For HfSiS (P4/nmm), the share of Si replaced by Ge is adjusted until the mean nearest-neighbour distance comes to 2.598 Å, within 0.002 Å. The mean nearest-neighbour distance is calculated with PET-OMAD-S in UPET. Runs are available only at 0, 25, 50, 75 and 100 %.

The search starts at 100 %. The result is 2.625 Å. The starting setting was the most extreme one available. Its value exceeded the target. Settings on the far side do not exist, so the search moved the other way. With 50 %, the value is 2.599 Å. The search finished after two runs. The last result is within the tolerance.